# Finding a target formation energy among crystals that contain hafnium

The task: find, among 11 crystals that contain hafnium, a crystal whose formation energy equals −0.5336 eV/atom to within 0.1000 eV/atom. TPSS calculations in VASP handle one candidate at a time.

The mean atomic mass is known beforehand for every candidate, as the table shows.

```
candidate            mean atomic mass (u)
Y4Hf2TiSnO14 (C2/m)                    50
ZrHfTi6O16 (Pmmm)                      34
Hf4CN3 (Pm-3m)                         96
Hf2GeN4 (P-3m1)                        69
HfGeO4 (Cmmm)                          53
Ba2HfTiO6 (Fm-3m)                      60
HfMoN2 (P-3m1)                         76
Hf3Pt (Pm-3n)                         183
Sr2HfTiO6 (Fm-3m)                      50
HfTiPb2O6 (Fm-3m)                      74
Hf3TaC4 (Pm-3m)                        96
```

Earlier results on crystals that contain hafnium guide the search. In that group, crystals whose mean atomic mass is higher mostly have a higher formation energy.

The first candidate is HfTiPb2O6, and its formation energy comes out as −2.4938 eV/atom. Since the value is too low, we choose Hf4CN3, with a higher mean atomic mass of 96 u, and obtain −1.7127 eV/atom. That is too low, so we take a crystal with a higher mean atomic mass: Hf3Pt, with 183 u. It gives −0.5274 eV/atom. This meets the target −0.5336 eV/atom, so this crystal is the one we look for. The search ends after three runs.